Finding the biaxial strain in the (001) plane that gives Sr3Ge2As4 (P2_1/c) its wanted mean nearest-neighbour distance

We ask at which biaxial strain in the (001) plane the mean nearest-neighbour distance of Sr3Ge2As4 (P2_1/c) reaches 2.677 Å, within 0.001 Å, and answer this with calculations using PET-MAD-S 1.6 in UPET. Runs are available at -2, -1, 0, +1 and +2 % and at no other settings.

Starting at 0 %, we find 2.673 Å. The current result is too low, and stretching a crystal usually moves its atoms apart. The next run therefore uses +1 % and yields 2.677 Å. The value now falls within the tolerance, which ends the search after two runs.